Runs with rev-vdW-DF2 in VASP determine at which biaxial strain in the (0001) plane the minimum direct gap of W4Se5S3 (P3m1) equals 0.91 eV, within 0.03 eV. Only the settings -2, -1, 0, +1 and +2 % are available for runs.

The first run, at 0 %, gives 1.02 eV. The value lies above the target. A single run gives no direction, so we try -1 % next and obtain 1.16 eV.

A linear estimate from the last two runs puts the target near +0.8 %. We run at +1 %, the closest available setting, and obtain 0.89 eV. With the result inside the tolerance around the target of 0.91 eV, the search finishes after three runs.

For reference, the following table lists the runs described above in chronological order.

| strain (%) | minimum direct gap (eV) |
|---|---|
| 0 | 1.02 |
| -1 | 1.16 |
| 1 | 0.89 |